LiNbO3 (R3c): density as controlled by biaxial strain in the (11-20) plane

The aim is to find the biaxial strain in the (11-20) plane at which LiNbO3 (R3c) has a density of 4.648 g/cm³ (tolerance 0.006 g/cm³). Calculations were run with PBEsol in the unnamed code. The available settings are limited to -1, -0.5, 0, +0.5 and +1 %.

The search begins at 0 %, which yields 4.667 g/cm³.

It is known that stretching a crystal usually lowers its density. As the value at this point was too high, +0.5 % was chosen next and returned 4.635 g/cm³. No setting meets the target. The results for the neighbouring settings 0 % and +0.5 % lie either side of 4.648 g/cm³, but neither falls within the tolerance. The closer of the two is +0.5 %, at 4.635 g/cm³, and a straight line between them reaches 4.648 g/cm³ at about +0.30 %.